Among 15 films that contain aluminium, one with an electron affinity of 4.646 eV within 0.080 eV is sought. Each candidate is calculated separately using PBE in SIESTA. Values of the band gap from earlier calculations are available for the candidates and are summarised below.

\begin{tabular}{lrrr}
\hline
candidate & crystal structure & film & band gap (eV) \\
\hline
LiAlF4(110) & – & 9 Å, F at the surface & 6.50 \\
Li3Al3H2F10(110) & – & 9 Å, H at the surface & 5.57 \\
AlInSe3(10-10) & R32 & 7.8 Å & 1.01 \\
Al3GaSb4(11-20) & R3m & 4.4 Å & 1.45 \\
Al3GaAs3P(11-20) & R3m & 10.0 Å & 0.85 \\
AlGa3InAs5(010) & Cm & 8.3 Å & 1.21 \\
Sc2AlN3(10-10) & P-3m1 & 10.8 Å & 0.91 \\
Al3GaO6(100) & – & 12 Å, Ga at the surface & 3.48 \\
Al4GaP5(100) & I-4m2 & 5.8 Å & 0.41 \\
Al2B2PN3(010) & Cm & 4.0 Å & 0.67 \\
AlAuO2(10-10) & P6\_3/mmc & 10.2 Å & 0.34 \\
AlPO4(001) & P2\_1 & 9.0 Å & 3.77 \\
AlP(10-10) & wurtzite & 6.7 Å & 1.85 \\
Al6As5P(10-10) & P31m & 18.1 Å & 1.57 \\
Al4SbAs3(11-20) & R3m & 8.3 Å & 0.99 \\
\hline
\end{tabular}

Earlier results for films that contain aluminium show that those with a larger band gap mostly have a smaller electron affinity. This was used to guide the choice.

The first calculation is for Al3GaSb4(11-20) and gives 3.446 eV.

The value is under the target. Next is AlAuO2(10-10), whose band gap is smaller, at 0.34 eV. The result is 4.648 eV.

This is the crystal being searched for, and the search ends after two runs.